Finding the biaxial strain in the (10-10) plane that gives SiSn3O8 (R-3) a chosen mean nearest-neighbour distance

The question is which biaxial strain in the (10-10) plane brings the mean nearest-neighbour distance of SiSn3O8 (R-3) to 1.908 Å, within 0.001 Å. Calculations with rigid-ion Morse in LAMMPS answer it. The set of possible settings is limited to -3, -1.5, 0, +1.5 and +3 %.

The first run, at -1.5 %, gives 1.915 Å.

So far the result is too high. Since stretching a crystal usually moves its atoms apart, the next setting is -3 %. It gave 1.909 Å. At -3 %, the result is 1.909 Å. This meets the target of 1.908 Å. The search took two runs.